**Selecting a crystal from crystals that contain zirconium by its bulk modulus**

Here 13 crystals that contain zirconium are screened for a bulk modulus of 122 GPa, within 7 GPa. The bulk modulus of each candidate is computed separately with PBEsol in the unnamed code. Earlier calculations provide the mean nearest-neighbour distance of the candidates. The following table summarises them.

```
candidate  structure  mean nearest-neighbour distance (Å)
ZrHfAsC       P4/mmm                                2.525
ZrTaCu2        P-6m2                                2.760
Zr2HfN3       I4/mmm                                2.247
ZrRu       CsCl type                                2.799
Zr2HfC      P6_3/mmc                                2.517
Zr6TeSe5       P-62m                                2.723
ZrVN2          P-3m1                                2.136
Zr2Ta5C7        C2/m                                2.224
Zr3NbO8         Pmmm                                2.168
ZrTiGe        I4/mmm                                2.619
ZrO2        P4_2/nmc                                2.074
ZrNb3N4         Pmm2                                2.194
ZrVC2          P-6m2                                2.120
```

Within crystals that contain zirconium, earlier results show a trend. Those whose mean nearest-neighbour distance is larger mostly have a bulk modulus that is lower. This trend guides which candidate is taken next.

The first candidate is ZrHfAsC. Its bulk modulus comes out as 170 GPa. Since the result is too high, Zr6TeSe5 is chosen next for its larger mean nearest-neighbour distance of 2.723 Å. It yields 125 GPa. With this result, the target of 122 GPa is met within the tolerance. The crystal sought has thus been found.